Selecting one of the crystals of space group R3m by its elastic constant C33

Which of the 12 crystals of space group R3m has an elastic constant C33 within 10.0 GPa of 566.8 GPa? I calculated the candidates in turn with MACE-MPA-0, using MACE 0.3.16. From earlier calculations, the mean nearest-neighbour distance is already available for all candidates:

| candidate | mean nearest-neighbour distance (Å) |
|---|---|
| ZnAlAsSe | 2.45 |
| Al3GaIn3P7 | 2.44 |
| Al4InSb4As | 2.64 |
| Si9Ge5 | 2.39 |
| ZrSi4C5 | 1.93 |
| Si5Ge2C3 | 2.00 |
| Ta2Co7Mo4 | 2.49 |
| InBP2 | 2.13 |
| BiSb7 | 2.94 |
| TaNb2MoC3 | 2.18 |
| AlAgSeS | 2.34 |
| AlB4PN4 | 1.61 |

Among crystals of space group R3m, a larger mean nearest-neighbour distance has generally gone together with a lower elastic constant C33 in earlier results. The selection here is guided accordingly. The calculation for AlAgSeS, the first candidate, gives 69.6 GPa. Since the result is below the target, I chose a crystal with a smaller mean nearest-neighbour distance, namely AlB4PN4 (1.61 Å), which gave 561.9 GPa. This is the crystal in question, and the search ends after two runs.